Using PET-MAD-S 1.6 in UPET 0.3.1, the longitudinal speed of sound of 10 crystals that contain gallium is calculated one candidate at a time until one lies within 0.1 km/s of 3.7 km/s.

The following table gives each candidate with its mean nearest-neighbour distance, taken from earlier calculations.

| candidate | mean nearest-neighbour distance (Å) |
|---|---|
| AlGa3SbP3 (Amm2) | 2.403 |
| YAl2GaN4 (P-42m) | 1.972 |
| Na6ZnGa2 (R-3m) | 2.882 |
| AlGaTeS2 (P4_3) | 2.344 |
| V2Ga (I4/mmm) | 2.575 |
| GaIn5SbAs5 (P3m1) | 2.612 |
| GaAs (R-3m) | 2.453 |
| Ga3In2AsN4 (P1) | 2.052 |
| GaInSb2 (R-3m) | 2.915 |
| GaAl3As4 (Pm) | 2.456 |

For crystals that contain gallium, earlier results indicate that the longitudinal speed of sound is mostly lower where the mean nearest-neighbour distance is larger. The choice of candidates follows this.

Starting with AlGaTeS2, the result is 4.1 km/s. This is too high, so a crystal with a larger mean nearest-neighbour distance is next: GaAs, with a mean nearest-neighbour distance of 2.453 Å. It gives 4.6 km/s. Contrary to the rule of thumb, GaAs lies further from the target. The mean nearest-neighbour distance alone does not decide the result, and the search goes on. Being above the target, this calls for a larger mean nearest-neighbour distance. GaIn5SbAs5, at 2.612 Å, gives 4.0 km/s. The result exceeds the target. The next candidate therefore has a larger mean nearest-neighbour distance: Na6ZnGa2 (2.882 Å), which gives 3.7 km/s. The crystal matches the target value 3.7 km/s within the tolerance, which ends the search.